The task is to find the pressure at which Pb2SeS (R-3m) has a maximum zone-centre phonon frequency without LO shift of 192.56 cm⁻¹, within 0.40 cm⁻¹. The runs use LDA in CP2K 2026.2. Results can be obtained for 0, 0.5, 1 and 2 GPa, and for no other settings.

A first calculation at 0.5 GPa yields 194.88 cm⁻¹. That is too high, and one run alone does not show which way to go, so a second run is made at 1 GPa. It gives 197.04 cm⁻¹. By a linear estimate from the last two runs, the target lies near −0.04 GPa. The closest setting available, 0 GPa, gives 192.68 cm⁻¹. Here the result meets the target of 192.56 cm⁻¹ within the tolerance, and the search is finished.